CaZn2Sb2 (P-3m1): finding the pressure that gives the wanted minimum direct gap

I looked for the pressure that gives CaZn2Sb2 (P-3m1) a minimum direct gap of 0.25 eV, allowing 0.01 eV either way. The calculations use r2SCAN in GPAW 26.7.0. The available runs cover 0, 1.5, 3 and 6 GPa and nothing in between.

I start at 0 GPa and get 0.15 eV. My first run used a setting at one end of the available range, and the value came out too low. That left only the settings on one side. I ran 1.5 GPa next, and it gave 0.20 eV. A straight line through the last two runs reaches the target at about 3.0 GPa. The nearest setting available is 3 GPa, which gives 0.25 eV. That is close enough, so no further runs were needed.